This entry determines, by AM05 calculations in Quantum ESPRESSO 7.5, the pressure at which GeO2 (P3_221) attains a lattice parameter a of 4.891 Å within 0.010 Å. For this question I am restricted to runs at 0, 1.5, 3 and 4.5 GPa.

The run at 1.5 GPa comes first and gives 4.963 Å.

Because pressure usually shortens the lattice parameters, a value that is too high tells me which side to search. I choose 4.5 GPa and obtain 4.823 Å.

A straight line through the last two runs reaches the target at about 3.0 GPa. The nearest setting available is 3 GPa, which gives 4.889 Å.

With this value inside the tolerance, the search is complete after three runs.